## Finding the biaxial strain in the (0001) plane that gives Cd2SeS (P3m1) a chosen mean nearest-neighbour distance

The mean nearest-neighbour distance of Cd2SeS (P3m1) is to be brought to 2.5632 Å, within 0.0010 Å, by choosing the biaxial strain in the (0001) plane. PBEsol calculations in Quantum ESPRESSO are used. Calculations are available only at 0, +0.75, +1.5 and +2.25 %.

At 0 %, the first result is 2.5545 Å. So far the value was too low. The search moved to +1.5 % because stretching a crystal usually moves its atoms apart. This run gave 2.5673 Å. A linear estimate from the last two runs puts the target near +1.02 %. The closest setting is +0.75 %, which gives 2.5606 Å. Neither +0.75 % nor +1.5 % gives a result within the tolerance, although the target of 2.5632 Å lies between them. They are neighbouring settings. The closer value, 2.5606 Å, belongs to +0.75 %. A straight line between the two results reaches the target at about +1.04 %.